# Status of the search among crystals that contain indium for a wanted effective electron mass

Among 12 crystals that contain indium, I am looking for one with an effective electron mass of 0.138 mₑ, within 0.010 mₑ. I calculate the effective electron mass one candidate at a time with RPBE in SIESTA 5.4.2. The starting point was a set of structures relaxed earlier with PBEsol.

Earlier calculations already provide the band gap of each candidate. I list these values here.

```
candidate,structure,band gap (eV)
Y3Sc2In3O12,R3,3.20
YSc2InN4,I-4m2,0.77
Sc2Ga3In3O12,R3,2.68
AlGaIn4As6,Cm,0.36
AlInO3,Cc,2.43
AlInAsP,Pm,1.38
In5SbP4,I-4,0.65
AlGa2InO6,R3,2.79
Y3Sc2InN6,Cm,0.70
Sc2Al3In3O12,R3,3.27
AlGa2In2P5,R3m,1.14
ScGaIn2O6,R3,2.53
```

For crystals that contain indium, the effective electron mass is mostly larger where the band gap is larger, according to earlier results. This guided my choice. The first calculation, for Sc2Ga3In3O12, gives 0.291 mₑ. Above target, so the next candidate is AlInAsP, with a smaller band gap of 1.38 eV. It gives 0.138 mₑ. With this result, I have found the crystal I was looking for, after two runs.